Among 8 crystals of space group I-4m2 that contain nitrogen, I wanted to find one with a lattice parameter a of 3.6947 Å, allowing 0.0300 Å. Rather than calculating all of them, I computed the lattice parameter a with LDA in ABINIT for one candidate after another.

The following table shows the mean atomic mass for each candidate, known in advance.

\begin{tabular}{lr}
\hline
candidate & mean atomic mass (u) \\
\hline
Al3As2N & 40.80 \\
In3As2N & 84.72 \\
Al2InN3 & 35.13 \\
Al3P2N & 26.15 \\
In3P2N & 70.07 \\
Al2GaN3 & 27.62 \\
ScAl2N3 & 23.49 \\
Al2InP2N & 40.79 \\
\hline
\end{tabular}

Among crystals of space group I-4m2 that contain nitrogen, a higher mean atomic mass has mostly gone together with a larger lattice parameter a in earlier results, and I let this guide my choice.

The search starts with Al3P2N. Its lattice parameter a is 3.6038 Å. As the value is too low, I went on to Al2GaN3, whose mean atomic mass of 27.62 u is higher. The calculation gives 3.0966 Å. Against the tendency I had assumed, Al2GaN3 moves the value away from the target. This shows that the mean atomic mass does not determine everything. The search continues. As the value is too low, I went on to In3P2N, whose mean atomic mass of 70.07 u is higher. The calculation gives 3.9240 Å. This is too high, so I turned to a crystal with a lower mean atomic mass: Al3As2N, whose mean atomic mass is 40.80 u. It gives 3.6998 Å. The search is over: this is the crystal that meets the target of 3.6947 Å.